Search among crystals of space group F-43m that contain bismuth for a target volume per atom

Calculations with PBE in VASP are made for one candidate at a time to find which of 14 crystals of space group F-43m that contain bismuth has a volume per atom of 21.2 Å³ to within 0.6 Å³.

Candidates and their known mean atomic masses:

```
candidate,mean atomic mass (u)
AgAu2Bi,177.7
KSrHfBiO6,61.0
BaSrCrBiO6,58.2
BaLiBiTeO6,57.7
KSrSnBiO6,55.0
Nd5Fe6Bi18,166.1
BaSrCrBiSe6,96.0
Ag2AuBi,155.4
BaNaHfBiO6,64.4
LiPdRhBi,106.3
LiNiRhBi,94.4
TaGePbBiO6,76.6
In2AuBi,158.9
SrCrCdBiSe6,93.5
```

Guiding rule, from earlier results for crystals of space group F-43m that contain bismuth: the mean atomic mass and the volume per atom mostly rise together, so a higher mean atomic mass points to a larger volume per atom.

The first candidate is BaLiBiTeO6. Its volume per atom comes out as 13.1 Å³. The value falls short of the target. Next is LiPdRhBi, which has a higher mean atomic mass (106.3 u). Result: 16.8 Å³. A straight line through the last two results puts the target at a mean atomic mass of about 164.1 u. Of the remaining candidates, Nd5Fe6Bi18 (166.1 u) is nearest. It gives 27.1 Å³. This is too high, so a crystal with a lower mean atomic mass is next: Ag2AuBi, with 155.4 u. It gives 21.2 Å³. The search ends here with this crystal. Total: four runs.